Search of crystals that contain germanium for a crystal of given Fermi velocity

The aim is to find, among 12 crystals that contain germanium, a crystal with a Fermi velocity of 5.8 ×10⁵ m/s, to within 0.2 ×10⁵ m/s. Each candidate is calculated in turn with revTPSS in VASP.

I start from the volumes per atom of the candidates, which earlier calculations provide:

| candidate | structure | volume per atom (Å³) |
|---|---|---|
| Fe2CoGe | F-43m | 11.22 |
| Si3Ge | R-3m | 22.05 |
| ZrGeN2 | P4/mmm | 12.03 |
| CaGe2 | I4/mmm | 21.55 |
| Ni3Ge | Cu3Au type | 10.81 |
| Ag2HgGe | F-43m | 18.50 |
| TaGe | zinc blende | 24.34 |
| TaGe2Sb | R3m | 20.16 |
| ZrTiSiGe | Pmmm | 16.57 |
| Cd2Ge | antifluorite | 22.13 |
| Ti2SiGe | C2/m | 14.85 |
| ZrTaSiGe | Pmmm | 17.02 |

Within crystals that contain germanium, earlier results link a larger volume per atom to a higher Fermi velocity in most cases. I let this steer the search.

Starting with Cd2Ge, I obtain 9.5 ×10⁵ m/s.

Too high. I pick Ti2SiGe, with a smaller volume per atom of 14.85 Å³, and get 3.9 ×10⁵ m/s.

The linear estimate from the last two runs is a volume per atom near 17.32 Å³. The closest remaining candidate is ZrTaSiGe, at 17.02 Å³. It gives 5.9 ×10⁵ m/s.

That puts it within the tolerance of the target, so this is the crystal sought, found after three runs.